# Selection of a crystal by band gap from crystals that contain selenium

This search runs through 12 crystals that contain selenium one at a time, calculating the band gap with B3LYP in VASP, until one gives 1.90 eV within 0.07 eV. Structural relaxation was done in advance, with PBE.

The following table gives the mean atomic mass of each candidate, known before the search.

| candidate | structure | mean atomic mass (u) |
|---|---|---|
| ZnCdTeSe | Pmm2 | 96 |
| FeSe2 | Pnnm | 71 |
| VCu3Se4 | P-43m | 70 |
| ZnSe | zinc blende | 72 |
| ZnCdSe2 | P6_3mc | 84 |
| Na2Se | antifluorite | 42 |
| HfTiPb2Se6 | Pmm2 | 111 |
| ScBiSeO2 | Cmcm | 73 |
| Zn2TeSe | R3m | 84 |
| Zn2CdHgSe4 | P3m1 | 95 |
| RbKSeBr6 | P4/nmm | 76 |
| AlCuSiSe4 | I-4 | 62 |

Earlier results for crystals that contain selenium show that those with a higher mean atomic mass mostly have a smaller band gap. This guides the choice of candidates.

1. The search starts with HfTiPb2Se6, which gives 1.51 eV.
2. Below target, so the next candidate is Zn2CdHgSe4, with a lower mean atomic mass of 95 u. It gives 1.28 eV.
3. The result for Zn2CdHgSe4 runs against the expected trend. The mean atomic mass does not fully determine the outcome. Further candidates follow. Since the value is below the target, the search moves to a lower mean atomic mass. ZnCdSe2, at 84 u, yields 1.90 eV.

This crystal is the one sought, and the search stops after three runs.